**Selecting from crystals of space group R-3m by density**

The goal is a density of 3.312 g/cm³, within 0.200 g/cm³. We test 12 crystals of space group R-3m one by one, using PBEsol in VASP 6.6.1. Below, each candidate appears with its known mean atomic mass.

\begin{tabular}{lr}
\hline
candidate & mean atomic mass (u) \\
\hline
Al2FeCo4W & 66.17 \\
Al2Fe4Co & 48.04 \\
Ba2PCl & 85.27 \\
Na4LiF5 & 19.39 \\
CsLuF4 & 63.98 \\
NiRuSi4 & 45.35 \\
Cu2SeO & 55.52 \\
LaTaP2Cl2 & 75.45 \\
LiScF4 & 21.31 \\
Li2MgMn3O8 & 23.64 \\
Na4TlBrCl4 & 51.80 \\
AlRh & 64.95 \\
\hline
\end{tabular}

In earlier results for crystals of space group R-3m, a higher density mostly comes with a higher mean atomic mass. Candidates are chosen with this in mind. A first calculation, for Ba2PCl, gives 4.174 g/cm³. Too high, so a crystal with a lower mean atomic mass is tried: Al2FeCo4W, at 66.17 u, which gives 9.306 g/cm³. Al2FeCo4W breaks the rule of thumb. Its result lies further from the target. Other factors besides mean atomic mass matter. The search continues. Since the value is too high, we try Na4LiF5. Its mean atomic mass of 19.39 u is lower. The result is 2.800 g/cm³. By a straight line through the last two points, the target lies near a mean atomic mass of 23.07 u. We take Li2MgMn3O8, with 23.64 u, and obtain 4.033 g/cm³. The last two results suggest, by a linear estimate, a mean atomic mass of about 21.15 u. LiScF4 is closest among those left, at 21.31 u. It yields 3.221 g/cm³. The tolerance is met. The search is complete after five runs.